Locating a wanted surface energy among films that contain arsenic

The task is to find, among 10 films that contain arsenic, the one with a surface energy of 0.636 J/m² within 0.010 J/m². Calculations with SevenNet-l3i5 in SevenNet treat the candidates one by one.

Each candidate already has a calculated mean nearest-neighbour distance from earlier work, listed here:

| candidate | crystal structure | film | mean nearest-neighbour distance (Å) |
|---|---|---|---|
| AlB2AsP2(11-20) | P3m1 | 5.0 Å | 2.02 |
| In2AsP(11-20) | R3m | 6.3 Å | 2.60 |
| Ga2In3As5(100) | Imm2 | 8.4 Å | 2.55 |
| Al2Ga3As2P3(100) | Imm2 | 7.8 Å | 2.37 |
| GaAlAs2(100) | Pmn2_1 | 6.0 Å | 2.46 |
| GaIn2As3(11-20) | P3m1 | 8.4 Å | 2.57 |
| AlGa2As3(010) | Imm2 | 18.1 Å | 2.47 |
| CdGeAs2(110) | I-42d | 8.4 Å | 2.50 |
| CoAs2O6(10-11) | P-31m | 12.1 Å | 1.86 |
| Al5AsP4(11-20) | R3m | 3.9 Å | 2.34 |

Earlier results for films that contain arsenic show that those with a larger mean nearest-neighbour distance mostly have a lower surface energy. This guides the choice of candidates.

The first candidate is GaIn2As3(11-20). Its surface energy is 0.420 J/m². Too low. A candidate with a smaller mean nearest-neighbour distance follows, namely Al5AsP4(11-20) at 2.34 Å, and yields 0.707 J/m². A straight line through the last two results puts the target at a mean nearest-neighbour distance of about 2.40 Å. Among the remaining candidates, Al2Ga3As2P3(100) comes nearest (2.37 Å) and gives 0.713 J/m². Contrary to the rule of thumb, the value for Al2Ga3As2P3(100) lies further from the target, so other factors besides the mean nearest-neighbour distance play a part. Since the value lies above the target, the search picks CdGeAs2(110), whose mean nearest-neighbour distance of 2.50 Å is larger. It gives 0.435 J/m². By a linear estimate, the target corresponds to a mean nearest-neighbour distance of about 2.41 Å. Of the candidates left, GaAlAs2(100) with 2.46 Å comes closest and returns 0.640 J/m². This matches the target of 0.636 J/m², and the search ends after five runs.